Candidate selection for a required minimum direct gap among crystals of two elements

This memo sets out a search among 11 crystals of two elements for a minimum direct gap of 2.768 eV within 0.200 eV, calculating one candidate at a time with LDA in VASP 6.6.1. Each candidate's mean atomic mass is known in advance, as shown here.

```
candidate          mean atomic mass (u)
ZrS2 (CdI2 type)                     52
Al2Te3 (Cc)                          87
Ba3Pb2 (P4_32_12)                   165
ZnS (zinc blende)                    49
Li3Sb (Fm-3m)                        36
SiO2 (Cmcm)                          20
FeAs2 (Pnnm)                         69
CO2 (Fd-3m)                          15
In2O3 (R-3)                          56
Si3N4 (P31c)                         20
SnO2 (C2)                            50
```

Among crystals of two elements, a higher mean atomic mass has generally gone with a smaller minimum direct gap in earlier results, and the search is steered accordingly. We began with Ba3Pb2, which gives 0.568 eV. This is below the target, so a crystal with a lower mean atomic mass was chosen next: Al2Te3, whose mean atomic mass is 87 u. It gives 1.297 eV. The value falls short of the target. We therefore moved to SnO2, whose mean atomic mass is lower at 50 u, and obtained 2.367 eV. The straight line through the two latest results meets the target at a mean atomic mass of about 36 u. Among the remaining crystals Li3Sb, with 36 u, is closest, and its result is 2.707 eV. This crystal fits the target, and the search stops here.